We look for the biaxial strain in the (001) plane at which TaNbO5 (Pm) has a band gap of 1.62 eV, within 0.01 eV, using TPSS calculations in Quantum ESPRESSO. Before these calculations, the crystal structures had been relaxed with r2SCAN. Calculations are available only at the following settings: 0, +0.8, +1.6 and +2.4 %.

At 0 %, the result is 1.92 eV.

Starting at an extreme setting gave a value above the target. The remaining candidates therefore all lie on one side, and +0.8 % is tried next. The result is 1.75 eV.

The last two runs, joined by a straight line, point to about +1.41 %. The run at +1.6 %, the nearest setting, gives 1.68 eV.

The linear estimate from the last two runs is about +2.29 %. We take +2.4 %, the nearest setting available, and obtain 1.62 eV.

This lies within the tolerance of the target, so the search ends after four runs.